At what pressure does the volume per atom of Mg3Zn3Cd2O8 (Cm) reach 12.34 Å³, to within 0.05 Å³? This is answered with a series of PBEsol calculations in VASP. The permitted settings are fixed at 0, 3, 6 and 12 GPa, and no other values can be requested.

The first run, at 0 GPa, gives 12.89 Å³.
At this point the result is too high. It is known that pressure lowers the volume per atom, so the search moves to 3 GPa, obtaining 12.59 Å³.
A straight line through the last two runs reaches the target at about 5.5 GPa. The nearest available setting is 6 GPa, which gives 12.32 Å³.
With this value inside the tolerance, the workflow finishes.

Each run discussed in this section appears in the table below, listed in the order in which it was made.

```
pressure (GPa)  volume per atom (Å³)
0                              12.89
3                              12.59
6                              12.32
```